I ask which of 12 crystals that contain nitrogen has an effective hole mass of 0.299 mₑ, within 0.030 mₑ, and calculate the effective hole mass for one candidate at a time with rSCAN in Quantum ESPRESSO 7.5. Before these calculations I relaxed the crystal structures with a different method, r2SCAN.

From earlier calculations, the candidates have the minimum direct gaps shown here.

```
candidate  structure  minimum direct gap (eV)
YScAl2N4          Cm                     2.18
Al5BN6          P3m1                     4.47
AlBN2           P3m1                     4.84
Li3N        P6_3/mmc                     2.72
B2PN            P3m1                     1.04
ScBN2           P3m1                     2.32
MgZrN2          P3m1                     3.40
Si3N4         P6_3/m                     5.21
B2PN           P-4m2                     0.70
YAl3N4         Pm-3m                     2.08
ZrCdN2          P3m1                     1.54
ScAl3N4        Pm-3m                     2.59
```

The choice is guided by a trend seen earlier for crystals that contain nitrogen. Where the minimum direct gap is larger, the effective hole mass is mostly larger as well.

For YScAl2N4, the first candidate, the result is 0.534 mₑ. To bring the value down I take B2PN (P-4m2), whose minimum direct gap of 0.70 eV is smaller. It yields 0.279 mₑ. This crystal meets the target of 0.299 mₑ, so the search ends here.